### Minimum direct gap of Ge3N4 (P6_3/m) as a function of strain along [1-100] under uniaxial stress

For Ge3N4 (P6_3/m), the strain along [1-100] under uniaxial stress is sought at which the minimum direct gap equals 2.21 eV within 0.01 eV. All runs use revPBE in SIESTA. All structures were first relaxed with PBEsol. The data cover the settings 0, +1.2, +2.4 and +3.6 % and no others.

The search begins at 0 %, with a result of 2.29 eV. Too high a value at the very first setting, which lies at one end of the range, leaves settings on one side only. Of these, +2.4 % is tried next and gives 2.12 eV. A straight line through the last two runs reaches the target at about +1.1 %. The nearest available setting is +1.2 %, which gives 2.21 eV. That result meets the target of 2.21 eV within the tolerance, so no further runs are needed.